The target was a lattice parameter a of 6.1682 Å for Sc2TaNbSe6 (R3), within 0.0030 Å, reached by varying the pressure. The calculations used PET-OMAD-S in UPET 0.3.1. Runs were possible only at 0, 0.5, 1 and 2 GPa.

At 0 GPa, the first run gave 6.2002 Å. The last value came out too high. As pressure usually shortens the lattice parameters, the appropriate side was clear, and 0.5 GPa produced 6.1843 Å. A straight line through the two latest runs gave about 1.01 GPa for the target, so the next run was at 1 GPa, the closest available. It gave 6.1689 Å. This was close enough to 6.1682 Å to end the search. In total it took three runs.

All runs described above are listed below in the order in which they were made.

```
pressure (GPa)   a (Å)
0               6.2002
0.5             6.1843
1               6.1689
```